### The ionisation energy of films that contain germanium: a screening for a specified value

Calculations with LAK in VASP are used to find which of 11 films that contain germanium has an ionisation energy of 5.16 eV to within 0.10 eV, treating one candidate at a time. The crystal structures had been relaxed with r2SCAN beforehand. Earlier calculations provide the band gap for every candidate. These values are given in the following table.

```
candidate        crystal structure              film  band gap (eV)
Si2Ge3Sn(010)                 Imm2  12.1 Å, H-capped            1.1
BaGeO3(001)             P2_12_12_1            12.8 Å            4.1
MgGeO3(001)                   Pnma             9.9 Å            2.7
SiGeO4(010)                     Pc            21.2 Å            3.5
Ge2SnO6(001)                  C2/c             5.3 Å            1.8
Si5Ge(100)                    Imm2   7.8 Å, H-capped            1.8
Si2GeC(110)                  I-42d             3.5 Å            0.9
Ge2BiSbTe5(010)                 Cm            12.1 Å            0.7
ZrGeO4(001)                 I4_1/a            10.5 Å            4.7
GeSnTeSe(11-20)                R3m             4.2 Å            1.1
HfGeO4(010)                   Cmmm            13.3 Å            2.2
```

Earlier results show a trend for films that contain germanium: those with a larger band gap mostly have a higher ionisation energy. Candidates are chosen with this in mind.

The first candidate is HfGeO4(010), with a calculated ionisation energy of 7.73 eV.

Because the result lies above the target, the choice falls on a crystal with a smaller band gap, namely Si2GeC(110) (0.9 eV). The calculated value is 5.10 eV.

This satisfies the tolerance, so the crystal is the one sought. The search required two runs in total.